### Crystals that contain niobium: a search by shear modulus

The candidates are 10 crystals that contain niobium. The goal is a shear modulus of 90 GPa, within 5 GPa. We calculate the shear modulus of one candidate after another, with r2SCAN+rVV10 in VASP. The volume per atom of every candidate is known from earlier calculations. Here they are.

```
candidate	structure	volume per atom (Å³)
NbC	rock salt	11.4
Nb3Au	Pm-3n	17.9
KNbO3	cubic perovskite	12.7
NbO	Pm-3m	12.4
RbNbO3	cubic perovskite	13.1
Hf3NbO8	Pm-3m	10.5
NbB2	P6/mmm	9.3
NbRu3	Cu3Au type	14.4
Nb6AuPt	Pm-3	17.6
NbFeSb	half-Heusler	17.2
```

Earlier results for crystals that contain niobium show that a larger volume per atom mostly goes with a lower shear modulus. We use this to choose.

The first candidate is KNbO3. Its shear modulus comes out as 128 GPa.

That is too high. So a crystal with a larger volume per atom is next: NbRu3, with 14.4 Å³. It gives 140 GPa.

NbRu3 went the wrong way, against the rule of thumb. The volume per atom alone does not decide the result. We continue. To bring the value down, Nb6AuPt is taken next, since its volume per atom is larger (17.6 Å³). The result is 85 GPa.

So this is the crystal we wanted. It meets 90 GPa.